Calculations with PET-OMAD-S in UPET 0.3.1 were used to establish the biaxial strain in the (010) plane at which CaCl2 (Pnnm) attained a volume per atom of 27.795 Å³, with a tolerance of 0.050 Å³. The grid of settings comprised -2.4, -1.2, 0, +1.2 and +2.4 % only.

Starting at 0 %, we obtained 27.660 Å³. The value obtained so far was too low. Since stretching a crystal usually gives it more volume, the next run used +2.4 %, which gave 28.051 Å³. The straight line through the previous two runs crossed the target at about +0.8 %. At +1.2 %, the setting nearest to this, the value was 27.793 Å³. The value was within the tolerance, and the search was complete after three runs.